### Searching crystals that contain oxygen for a specified volume per atom

This search looks for a crystal with a volume per atom of 9.855 Å³, within 0.200 Å³, among 13 crystals that contain oxygen. Each candidate is calculated separately with rigid-ion Morse as implemented in LAMMPS. The following table lists the mean atomic mass, already known, for each candidate.

```
candidate          mean atomic mass (u)
Ti2GeSnO8 (Immm)                     35
Ba2ZrTiO6 (Pmm2)                     51
ScAl3O6 (Cm)                         22
ZnSnO3 (Pnma)                        46
SrO (CsCl type)                      52
Ti3SiO8 (C222)                       25
MgScZnAl3O8 (R3m)                    25
Ca3ZrSn2O9 (Cmmm)                    40
Sc2O3 (Ia-3)                         28
SrCaO2 (P-3m1)                       40
NiSnO3 (R3c)                         45
BaAl2SnO6 (R32)                      41
SnSiO4 (P4_122)                      35
```

The selection relies on a trend seen in earlier results for crystals that contain oxygen: a higher mean atomic mass mostly accompanies a larger volume per atom.

The search begins with SrCaO2, which gives 15.341 Å³. The result is too high. The next candidate therefore has a lower mean atomic mass: Ti3SiO8, at 25 u, which gives 10.806 Å³. A straight line through the last two results places the target at a mean atomic mass of about 22 u. Of the remaining candidates, ScAl3O6 comes closest, at 22 u, and gives 9.822 Å³. With this result the target of 9.855 Å³ is met within the tolerance, and the search among the crystals ends here.